This search covers 11 crystals that contain indium. The target is an effective hole mass of 2.53 mₑ, within 0.06 mₑ. We run r2SCAN in VASP 6.6.1 for one candidate at a time.

We already know the minimum direct gap of every candidate from earlier calculations:

| candidate | minimum direct gap (eV) |
|---|---|
| AlGaIn2Sb2As2 (Cm) | 0.3 |
| AlInAsP (Cm) | 1.6 |
| GaIn5As3P3 (Cm) | 0.6 |
| Sc7InN8 (Cmmm) | 0.6 |
| YInSi2O7 (C2) | 4.4 |
| AlGaIn3As5 (R3m) | 0.3 |
| AgInTe2 (I-42d) | 0.5 |
| AlIn6As6P (Cm) | 0.5 |
| ScAl2In3N6 (C2) | 2.5 |
| In5AsP4 (R3m) | 0.7 |
| ScAl2InO6 (P-3m1) | 3.8 |

This rule holds for crystals that contain indium in earlier results: if the minimum direct gap is larger, the effective hole mass is mostly larger too. It guides the search.

For ScAl2InO6, the first candidate, the effective hole mass is 1.59 mₑ.

Too low. We move to a larger minimum direct gap and choose YInSi2O7, whose minimum direct gap is 4.4 eV. The result is 2.52 mₑ.

This matches the target of 2.53 mₑ. The search ends here.